# Screening crystals of space group P4/mmm for a chosen density

We seek a crystal among 15 crystals of space group P4/mmm with a density of 13.05 g/cm³, within 0.40 g/cm³. The density is computed for one candidate at a time. The calculations use HSE06 in the unnamed plane-wave code.

The following table shows the mean atomic mass for each candidate. These values are known in advance.

| candidate | mean atomic mass (u) |
|---|---|
| BaYFe2O5 | 46.4 |
| SrYFe2O5 | 40.9 |
| InAg2Au | 131.9 |
| LuAl2BiO6 | 53.4 |
| SrCaO2 | 39.9 |
| Pt2B | 133.7 |
| TiMo7 | 89.9 |
| CaYFe2O5 | 35.6 |
| Ca6SiGeO2 | 37.3 |
| V5Mo3 | 67.8 |
| AuPd2Sn | 132.1 |
| Ti2InW | 98.6 |
| Al4CoNi | 37.6 |
| BaNaZr2O6 | 43.9 |
| Al6Cu3PtRu2 | 62.5 |

Earlier results for crystals of space group P4/mmm show a pattern. Those with a higher mean atomic mass mostly have a higher density. This guides the choice.

1. The first calculation is for CaYFe2O5. It yields 4.87 g/cm³.
2. The value is too low. We choose Ti2InW, whose mean atomic mass is higher, at 98.6 u. It returns 9.47 g/cm³.
3. The result lies below the target. So we move to a higher mean atomic mass. AuPd2Sn, with 132.1 u, gives 12.99 g/cm³.

This crystal is the one we were looking for. The search ends.